# Data on BaPd2AsP (Cmm2): lattice parameter c versus share of As replaced by Sb

The search described below seeks the share of As replaced by Sb at which BaPd2AsP (Cmm2) has a lattice parameter c of 5.6788 Å, within 0.0200 Å, with every run done with PBEsol in VASP 6.6.1. Runs are available at 0, 33.3, 66.7 and 100 % and at no other settings, which means the setting in question can only be one of these.

A first calculation at 66.7 % yields 5.8901 Å. This is too high, and since one run alone does not show which way to go, a second run is made at 0 %, giving 5.6847 Å. Since the value is within the tolerance, the search ends at this run, having used two runs in total.